We ask at which biaxial strain in the (001) plane the minimum direct gap of Si2GeN4 (Cc) reaches 3.02 eV, within 0.02 eV, and answer with PBEsol calculations in VASP 6.6.1. Runs are available at -2, -1, 0, +1 and +2 % and at no other setting.

The first run, at -1 %, gives 3.45 eV.

The result is too high. One point does not fix the direction, so we test 0 %, which yields 3.36 eV.

The last step goes the right way but not far enough, so we continue to +1 %. It gives 3.21 eV.

Drawing a straight line through the last two results places the target near +2.3 %. We take +2 %, the nearest setting we can use, and obtain 3.01 eV.

That meets the target of 3.02 eV within the tolerance, and the search stops after four runs.